### Screening of crystals of space group Cm for a given volume per atom

Task: find which of 11 crystals of space group Cm has a volume per atom of 14.38 Å³, within 0.60 Å³. The volume per atom is calculated for one candidate at a time with SevenNet-0 in SevenNet 0.13.0. The mean atomic mass is already known for all candidates and is listed as follows.

```
candidate      mean atomic mass (u)
TaWMoSi6                         70
Mg2SiGeSn2O10                    34
SiGeSn                           73
Sc2Ge2Te5                        97
ZnCd2Se2S                        80
Zr2HfNbO8                        48
Al5Ga3SbP7                       43
TaAg2Pt2                        157
NaZr2HO5                         32
Al2Ga3InAs4N2                    59
HfTiN2                           64
```

Guiding rule, from earlier results for crystals of space group Cm: the mean atomic mass and the volume per atom mostly rise together, so a higher mean atomic mass points to a larger volume per atom. HfTiN2 is calculated first and gives 10.75 Å³. Since the result is below target, ZnCd2Se2S is chosen for its higher mean atomic mass of 80 u. It gives 26.49 Å³. Linear estimate from the last two points: mean atomic mass about 68 u. The closest remaining candidate is TaWMoSi6, at 70 u, which yields 14.05 Å³. This is the crystal that was looked for, and the search ends.